Calculations with MACE-MPA-0 in MACE were run to find the biaxial strain in the (001) plane that brought the mean nearest-neighbour distance of Ta6O (C2/m) to 2.180 Å within 0.001 Å. Runs were restricted to -3, -2, -1 and 0 %.

Run one was done at −1 % and gave 2.177 Å.
Because stretching a crystal usually moves its atoms apart, and because the value so far was too low, the search continued with 0 %. This run gave 2.182 Å.
Between the neighbouring settings −1 % and 0 % the result crossed 2.180 Å, but no available setting came within the tolerance. The best result was 2.182 Å, from 0 %. A linear estimate placed the crossing near −0.4 %.